The task is to find the pressure at which the density of Ga2SbN (P3m1) reaches 7.04 g/cm³, within 0.06 g/cm³. This is determined by calculations with PBEsol in VASP 6.6.1. Calculations are available only at the following settings: 0, 5, 10 and 15 GPa.

The first run, at 0 GPa, gives 6.15 g/cm³. The current result is too low. Since pressure raises the density, the next run uses 5 GPa, on the side this indicates. It gives 6.68 g/cm³. A straight line through the last two points meets the target at about 8.4 GPa, so the next run is at 10 GPa, the nearest available setting. It gives 7.01 g/cm³. This meets the target of 7.04 g/cm³ within the tolerance, and the search stops here.